## Finding a target defect formation energy among point defects in crystals that contain nitrogen

This search looked among 14 point defects in crystals that contain nitrogen for one with a defect formation energy of 2.88 eV, within 0.20 eV. Candidates were calculated one after another using PBEsol in VASP 6.6.1.

Values of the outward shift of the neighbours were available from earlier calculations for all candidates. They are collected in the table below.

```
candidate	crystal structure	defect	mean outward shift of neighbours (Å)
TaNbN2	Pmm2	Nb-on-Ta antisite (site 1 of 2), cell of 24 atoms	0.009
Ti5CN4	R-3m	N vacancy (site 2 of 2), cell of 39 atoms	0.067
YSc2InN4	R3m	Y-on-Sc antisite (site 1 of 2), cell of 32 atoms	0.062
Al4GaInN6	P3m1	N vacancy (site 2 of 6), cell of 35 atoms	0.017
AlGa2N3	P3m1	Ga vacancy (site 4 of 4), cell of 47 atoms	0.176
GaInN2	P3m1	In vacancy (site 2 of 3), cell of 35 atoms	0.075
Sc2AlIn2N5	R3m	In-on-Al antisite, cell of 40 atoms	0.110
Ti3CN2	Immm	C vacancy, cell of 29 atoms	0.101
GaIn3N4	P3m1	In vacancy (site 1 of 6), cell of 47 atoms	0.149
Nb3CN2	Immm	Nb vacancy (site 1 of 2), cell of 29 atoms	0.018
Si2GeN4	Imma	Ge-on-Si antisite (4-fold site), cell of 28 atoms	0.068
Zr2Nb3CN4	Cm	Nb-on-Zr antisite (next to 6 N), cell of 30 atoms	0.007
Ti3N2O3	Cmcm	O vacancy (3-fold site), cell of 47 atoms	0.253
HfTiNbN3	I4mm	Nb-on-Ti antisite, cell of 30 atoms	0.046
```

For point defects in crystals that contain nitrogen, earlier results indicated that the defect formation energy is mostly higher where the outward shift of the neighbours is larger. This was used to pick candidates. The Nb-on-Zr antisite in Zr2Nb3CN4 was taken as the first candidate. Its defect formation energy was 1.59 eV. The result was below the target, and the next candidate was chosen with a larger outward shift of the neighbours. This was the Nb-on-Ti antisite in HfTiNbN3 (0.046 Å), which gave 1.32 eV. The Nb-on-Ti antisite in HfTiNbN3 did not follow the rule of thumb, and its result lay further from the target. The outward shift of the neighbours was thus not all that counted, and the search went on. To raise the value, a larger outward shift of the neighbours was needed. The C vacancy in Ti3CN2, with an outward shift of the neighbours of 0.101 Å, came next and gave 0.84 eV. For the C vacancy in Ti3CN2, the value moved the wrong way despite the rule of thumb, which showed that the outward shift of the neighbours was not the only factor. The search was continued. To raise the value, a larger outward shift of the neighbours was needed. The In vacancy in GaIn3N4, with an outward shift of the neighbours of 0.149 Å, came next and gave 6.35 eV. The straight line through the two latest results met the target at an outward shift of the neighbours of about 0.119 Å, and the In-on-Al antisite in Sc2AlIn2N5, at 0.110 Å, was the nearest candidate left. It gave 2.94 eV. This crystal met the target of 2.88 eV and was therefore the one sought.